Among 12 crystals of space group C2/m, we want one whose band gap is 2.66 eV, within 0.20 eV. The band gap is calculated for each candidate in turn, with PBEsol in ABINIT.

The formation energy for each candidate is already known from earlier calculations:

| candidate | formation energy (eV/atom) |
|---|---|
| TiO2 | -3.15 |
| Sr4Mg2P3Cl3 | -1.35 |
| Ta2SO4 | -2.25 |
| NaLi3Cr2O8 | -2.04 |
| Li2ScAg2 | -0.16 |
| Li3Co2AuO6 | -1.23 |
| LiNbS3 | -1.02 |
| HfO2 | -3.55 |
| Sc4GaN5 | -1.70 |
| Y2Hf2O7 | -3.55 |
| LiNbO3 | -2.59 |
| LiNbSe3 | -0.79 |

The choice is guided by earlier results for crystals of space group C2/m, where a higher formation energy usually came with a smaller band gap. The first candidate is Sc4GaN5, and its band gap comes out at 0.36 eV. We fell short, so the next pick has a lower formation energy. That is TiO2, with -3.15 eV/atom, giving 2.84 eV. The search is done, since this crystal is the match. Total: two runs.